Screening of films with (11-20) faces for a target ionisation energy

Among 9 films with (11-20) faces, which one reaches an ionisation energy of 5.050 eV within 0.080 eV? WC calculations in SIESTA test one candidate at a time. Relaxation of the crystal structures was done first, with r2SCAN.

The table gives the band gap of the candidates, known from earlier calculations.

| candidate | crystal structure | film | band gap (eV) |
|---|---|---|---|
| ZnIn4P4S(11-20) | R3m | 8.2 Å | 1.4 |
| AlGa2As3(11-20) | P3m1 | 8.0 Å | 1.1 |
| SnPb2Te2Se(11-20) | P-3m1 | 8.9 Å | 0.8 |
| SrCuAs(11-20) | P6_3/mmc | 8.4 Å | 0.7 |
| TiSiC2(11-20) | P3m1 | 6.5 Å | 0.8 |
| In5Sb2AsP2(11-20) | R3m | 6.5 Å | 0.5 |
| GaAlN2(11-20) | P3m1 | 6.3 Å | 2.3 |
| YAlO3(11-20) | R-3c | 10.6 Å | 4.1 |
| In5As4P(11-20) | R3m | 6.4 Å | 0.5 |

The search is guided by a trend seen in earlier results for films with (11-20) faces: where the band gap is larger, the ionisation energy is mostly higher as well. The calculation for ZnIn4P4S(11-20) comes first and yields 5.247 eV. This is too high, so the next candidate has a smaller band gap: AlGa2As3(11-20), at 1.1 eV. It gives 5.047 eV. Its result meets the target of 5.050 eV within the tolerance, and the search among the crystals ends.